This search asks at which pressure Hf2Ti3O10 (R-3m) reaches a density of 7.56 g/cm³, within 0.02 g/cm³. SevenNet with SevenNet-l3i5+D3(BJ) supplies the values. The available runs use 0, 5, 10 and 15 GPa, and nothing lies in between.

We start at 0 GPa and obtain 7.42 g/cm³. The current result is too low. Since pressure raises the density, the next run moves to 10 GPa, which gives 7.69 g/cm³.

From a straight line through the last two points, the target lies at about 5.2 GPa. The nearest setting, 5 GPa, gives 7.56 g/cm³. The result falls within the tolerance, which completes the search.